**Density of Bi4PClO4 (C2/m) versus biaxial strain in the (001) plane: search for a target value**

The aim is to find the biaxial strain in the (001) plane at which the density of Bi4PClO4 (C2/m) reaches 8.550 g/cm³, within 0.020 g/cm³. Calculations with PBE in VASP are used. The available settings are limited to -3, -2, -1 and 0 %.

Starting at −1 %, the result is 8.339 g/cm³.

The value so far is too low. Since stretching a crystal usually lowers its density, the next setting is −2 %, which gives 8.452 g/cm³.

Fitting a straight line to the last two runs puts the target near −2.9 %. At −3 %, the nearest available setting, the result is 8.563 g/cm³.

This is within tolerance of the target, 8.550 g/cm³, and the search ends after three runs.